The aim is to find the biaxial strain in the (001) plane at which Ge2N2O (Cmc2_1) has a minimum direct gap of 4.98 eV, to within 0.01 eV. The runs use PBE0@PBE in GPAW. Structural relaxation was done beforehand, with PBEsol. Only the settings -0.5, 0, +0.5 and +1 % are available, so the search is limited to these values.

We start at +0.5 % and get 5.06 eV. Since the value is too high and one run cannot tell the direction, we also run at 0 %. The result is 5.14 eV.

From the last two runs, a linear estimate points to +1.00 %. Rounding to the nearest available setting, we run at +1 % and obtain 4.98 eV. The value lies within the tolerance of the target, so no further runs are needed.

Below is the full list of runs, kept in the order in which they were done.

| strain (%) | minimum direct gap (eV) |
|---|---|
| 0.5 | 5.06 |
| 0 | 5.14 |
| 1 | 4.98 |